Screening crystals of space group R-3m for a given value of minimum direct gap

The minimum direct gap of 12 crystals of space group R-3m is calculated one by one with r2SCAN in VASP 6.6.1 until one comes within 0.10 eV of 3.07 eV. Before these calculations, the structures were relaxed with PBEsol. The mean atomic mass of each candidate is already known and is listed below.

| candidate | mean atomic mass (u) |
|---|---|
| LuSF | 75.3 |
| K4BiPCl12 | 45.7 |
| SnPb4S5 | 110.8 |
| Ba2PI | 108.1 |
| KYF4 | 34.0 |
| SnPb4Te5 | 158.6 |
| InAgS2 | 71.7 |
| GaCuO2 | 41.3 |
| K4HgAs2 | 72.4 |
| Sc2Al2InN5 | 32.9 |
| SnPb4Se5 | 134.2 |
| ZrGeO4 | 38.0 |

Since earlier results for crystals of space group R-3m show that those with a higher mean atomic mass mostly have a smaller minimum direct gap, the mean atomic mass of each candidate offered a guide to where its minimum direct gap would lie.

The first result is that of K4BiPCl12: 1.21 eV.

This is below the target, and KYF4 is chosen next for its lower mean atomic mass of 34.0 u. It yields 8.03 eV.

The last two results, joined by a straight line, point to a mean atomic mass of about 42.5 u. Running GaCuO2 (41.3 u), the nearest remaining, gives 2.15 eV.

The result lies below the target. The next candidate therefore has a lower mean atomic mass: ZrGeO4, at 38.0 u, which gives 2.57 eV.

For reference, the mean atomic mass sought lies in the interval from 34.0 u to 38.0 u, as follows from the results so far and the rule used to choose candidates. The untried candidates all lie outside this interval. The search therefore closes without a match, and the closest computed value is 2.57 eV, for ZrGeO4.